Volume per atom of Hf2SiSnO8 (I-4m2) as a function of biaxial strain in the (100) plane

The question addressed is at which biaxial strain in the (100) plane the volume per atom of Hf2SiSnO8 (I-4m2) comes to 12.34 Å³, within 0.03 Å³. It is answered with SevenNet-l3i5 calculations in SevenNet 0.13.0. Only the settings -2, -1, 0, +1 and +2 % are available for runs.

A value of 12.19 Å³ results from the initial run at 0 %. The value obtained so far is too low. Since stretching a crystal usually gives it more volume, +2 % was run next, and 12.50 Å³ was obtained.

A straight-line estimate through the last two points gives about +1.0 %. The nearest available setting is +1 %, and it yields 12.35 Å³. The result is close enough to 12.34 Å³, so the search is ended. In total, three runs were made.